The target is an ionisation energy of 4.322 eV, with a tolerance of 0.200 eV. The candidates are 13 films with (001) faces. The ionisation energy comes from HSE06 calculations in VASP 6.6.1, one crystal at a time. Before these calculations, each structure had been relaxed with PBEsol.

The table lists the band gap of each candidate, taken from earlier calculations.

```
candidate       crystal structure                    film  band gap (eV)
ScNbO4(001)                  P2/c                  10.1 Å           4.60
Ta2O5(001)                   C2/c                   8.0 Å           4.38
HfTiTeO3(001)                   –  7 Å, Te at the surface           1.10
HfO2(001)                  P2_1/c                   7.8 Å           5.85
PtP2(001)                    Pa-3                   5.7 Å           1.03
CaTe(001)               rock salt                  12.6 Å           2.52
NaBH4(001)               P4_2/nmc                   8.7 Å           6.91
Ba2PbSe3(001)                   –  9 Å, Ba at the surface           1.84
ScN(001)                rock salt                  18.0 Å           0.86
KF(001)                 rock salt                   5.3 Å           6.62
ScAlSi2O7(001)                  –  9 Å, Sc at the surface           3.20
TiSiO4(001)                  P2_1                   4.8 Å           2.21
BiAsO4(001)                I4_1/a                   5.8 Å           4.01
```

Among films with (001) faces, those with a larger band gap mostly have a higher ionisation energy. The search uses this as a guide. The search starts with KF(001). The result is 7.481 eV. This is too high. A crystal with a smaller band gap is next: ScAlSi2O7(001), with 3.20 eV. It gives 4.363 eV. The crystal meets the target. No further candidates are needed.